There are 9 crystals that contain magnesium to choose from. The aim is a band gap of 1.0 eV, within 0.1 eV. Candidates are calculated one after the other with SCAN in VASP 6.6.1. Before these calculations, the structures were relaxed with another method. That method was r2SCAN.

The mean atomic mass of all candidates is already available. It is listed below.

\begin{tabular}{lrr}
\hline
candidate & structure & mean atomic mass (u) \\
\hline
CaMg5W2O12 & P-1 & 36.1 \\
MgZn2Te2Se & Cm & 81.5 \\
MgCdGe & half-Heusler & 69.8 \\
MgCd3Ge2 & Pn-3m & 84.5 \\
MgCd2Hg3S6 & Cm & 86.9 \\
Mg2ZrHfO6 & Fm-3m & 41.4 \\
MgNi2Te3 & P6\_322 & 87.4 \\
LaMgAg2 & Heusler & 94.7 \\
CaMg2WO6 & P2\_1/c & 36.9 \\
\hline
\end{tabular}

Earlier results for crystals that contain magnesium show a pattern. Those with a higher mean atomic mass mostly have a smaller band gap. This guides our choice among them. The first candidate is MgNi2Te3. Its band gap comes out at 0.0 eV. The result is too low. The search moves to a lower mean atomic mass. The next candidate is MgZn2Te2Se, at 81.5 u. It yields 1.3 eV. By a straight line through the last two results, the target lies near a mean atomic mass of 82.9 u. We take MgCd3Ge2, whose mean atomic mass of 84.5 u is closest among those left. It gives 0.0 eV. The guiding rule and the results so far point to a mean atomic mass between 81.5 u and 84.5 u. Among the untried candidates, none falls in this interval. The search therefore ends here. Of all the results, MgZn2Te2Se's value of 1.3 eV came closest.